Which thickness of a film with (11-20) faces brings the mean nearest-neighbour distance of Al2SbAs (R3m) to a set value

At which thickness of a film with (11-20) faces does Al2SbAs (R3m) have a mean nearest-neighbour distance of 2.490 Å, within 0.001 Å? To find out, we run PET-MAD-S 1.6+D3(BJ) calculations in UPET 0.3.1 at several settings. Calculations are available only at 6.2, 10.4, 14.6 and 18.7 Å, so the answer has to be chosen from among these settings.

A first calculation at 18.7 Å yields 2.499 Å. We started at one end of the available settings, and the value there is too high. Only the settings on the opposite side can help, so the next run uses 14.6 Å and yields 2.495 Å. The direction was right, but the step was too small. Going on to 10.4 Å yields 2.490 Å. That is close enough to the target, and the search is complete after three runs.